Search for a given band gap among crystals that contain potassium

To find which of 11 crystals that contain potassium came to a band gap of 4.342 eV, within 0.100 eV, candidates were calculated singly in VASP with PBEsol+D3(BJ). The geometries used here came from an earlier relaxation with r2SCAN.

The mean atomic mass was already known for each candidate and is listed below.

| candidate | structure | mean atomic mass (u) |
|---|---|---|
| KTlO | C2/m | 86 |
| Rb2KAsCl5F | I4mm | 48 |
| K2BrClO6 | R3m | 29 |
| Cs3KTl4O4 | P1 | 110 |
| CsK3Tl4O4 | P1 | 94 |
| Rb2KAsF6 | Fm-3m | 40 |
| Rb2KAsCl6 | Fm-3m | 50 |
| Rb2KAsClF5 | I4mm | 42 |
| CsKTl2O2 | P-1 | 102 |
| KBrO3 | R3m | 33 |
| Rb2KAsCl3F3 | Fmm2 | 45 |

Earlier results for crystals that contain potassium showed that those with a higher mean atomic mass mostly had a smaller band gap, and this guided the choice of candidates.

The first candidate was Rb2KAsCl6, whose band gap came out as 3.376 eV. Too low. The search moved to a lower mean atomic mass and chose KBrO3, at 33 u, which gave 3.747 eV. To raise the value, K2BrClO6 was calculated next, its mean atomic mass being 29 u and thus lower. The result was 4.392 eV. The search ended here, since this was the crystal that had been sought.